Question: at which pressure does the volume per atom of MgSnN2 (P3m1) reach 13.35 Å³, within 0.09 Å³? Calculations with PBEsol in VASP answer it. Only the settings 0, 5, 10 and 20 GPa are available for runs.

A first run at 0 GPa yields 14.04 Å³.

10 GPa is chosen next, because the value is too high and pressure lowers the volume per atom. It gives 13.09 Å³.

By a straight line through the last two points, the target lies at about 7.3 GPa. 5 GPa is nearest and gives 13.52 Å³.

The target 13.35 Å³ lies between the results of the neighbouring settings 5 GPa and 10 GPa, yet both miss the tolerance. Closest: 5 GPa, giving 13.52 Å³. Linear interpolation puts the target at about 7.0 GPa.